The task: among 11 crystals that contain aluminium, find one whose Debye temperature is 594.37 K, within 20.00 K. We run SevenNet-l3i5+D3(BJ) in SevenNet 0.13.0 for one crystal at a time. Each candidate comes with a known mean atomic mass, listed here:

```
candidate           mean atomic mass (u)
Sc3Zn2AlO8 (R-3m)                     30
Al5GaN6 (P31m)                        24
LuScAl2O6 (P-3m1)                     37
ScTaNbAlO8 (Cm)                       39
AlIn2As3 (P3m1)                       80
LuAlGa2S6 (R3)                        53
AlCu2BSe4 (I-4)                       60
Y2Al3GaIn2O12 (R3)                    38
ScAlO3 (R32)                          24
Zn2AlIn3O8 (R-3m)                     45
AlInCdO4 (R3m)                        45
```

We can lean on earlier results for crystals that contain aluminium. In those, crystals with a higher mean atomic mass mostly had a lower Debye temperature. The choice follows this trend.

1. Our first calculation is for AlIn2As3. It gives 243.37 K.
2. That is too low. So next we pick a crystal with a lower mean atomic mass: LuAlGa2S6, at 53 u. It gives 304.88 K.
3. Too low. The next candidate should have a lower mean atomic mass. We choose Sc3Zn2AlO8, whose mean atomic mass is 30 u, and get 600.20 K.

It meets the target within the tolerance. We have found our crystal.